**Selecting one of the films with (0001) faces by its surface energy**

Which of 13 films with (0001) faces has a surface energy of 1.15 J/m², within 0.10 J/m²? We calculate the surface energy with PET-MAD-S 1.6 in UPET, one candidate at a time.

Here is the mean nearest-neighbour distance for each candidate, taken from earlier calculations.

```
candidate      crystal structure    film  mean nearest-neighbour distance (Å)
WPb2(0001)                P6_222   5.0 Å                                 2.77
NaBi3(0001)             P6_3/mmc   5.6 Å                                 3.33
TaGe2(0001)               P6_222   9.0 Å                                 2.63
Na3Bi(0001)             P6_3/mmc   8.4 Å                                 3.27
GeO2(0001)                P3_221   7.7 Å                                 1.75
Ti3Sn(0001)             P6_3/mmc   4.7 Å                                 2.77
NbMo3(0001)                 R-3m   3.7 Å                                 2.48
InC(0001)               P6_3/mmc  12.5 Å                                 2.23
MgGeO3(0001)                 R-3  18.6 Å                                 1.89
ZrCu2P2(0001)              P-3m1  12.2 Å                                 2.34
SiO2(0001)                P3_221   7.4 Å                                 1.58
TiW2(0001)             CdI2 type  11.0 Å                                 2.62
Te(0001)                  P3_221  21.9 Å                                 2.78
```

We use a trend from earlier results. In films with (0001) faces, the surface energy is mostly lower when the mean nearest-neighbour distance is larger.

The search begins with InC(0001), which gives 0.50 J/m². Below the target. Next candidate: MgGeO3(0001), with a smaller mean nearest-neighbour distance of 1.89 Å. Result: 1.13 J/m². The result is within the tolerance of the target. We have found the crystal.